### Tuning the volume per atom of Cr2Al (I4/mmm) by strain along [001] under uniaxial stress

At which strain along [001] under uniaxial stress does the volume per atom of Cr2Al (I4/mmm) come to 12.38 Å³, within 0.01 Å³? Calculations with r2SCAN in the unnamed plane-wave code are used to answer this. The available settings are limited to 0, +0.5, +1 and +1.5 %.

Starting at 0 %, the result is 12.35 Å³. The next run uses +1 % and gives 12.41 Å³. It was chosen because the value so far is too low and stretching a crystal usually gives it more volume. The linear estimate from the last two runs is about +0.50 %. The closest setting that can be run is +0.5 %, and it gives 12.38 Å³. This run is within the tolerance. No further settings are tried.

The table lists the runs above in the sequence in which they were made.

```
strain (%),volume per atom (Å³)
0,12.35
1,12.41
0.5,12.38
```